Which pressure gives HfTi3Si6Ge2 (P2) the wanted lattice parameter c

Search log for HfTi3Si6Ge2 (P2): which pressure gives a lattice parameter c of 4.937 Å, with a tolerance of 0.010 Å? Each point is a PBE calculation in VASP. Runs can be done at 0, 3, 6 and 12 GPa only.

First run at 0 GPa: 5.019 Å.
With the value too high and the fact that pressure usually shortens the lattice parameters, 3 GPa is the next setting to run. It yields 4.988 Å.
From the last two runs, a linear estimate gives roughly 7.9 GPa. The closest setting that can be run is 6 GPa, and it yields 4.961 Å.
That step went the right way but not far enough, so the next run goes further, to 12 GPa. It gives 4.911 Å.
Neither 6 GPa nor 12 GPa comes within tolerance of the target, although the two neighbours bracket 4.937 Å. Of the two, 6 GPa is closer, at 4.961 Å. By linear interpolation the target would sit at about 8.9 GPa.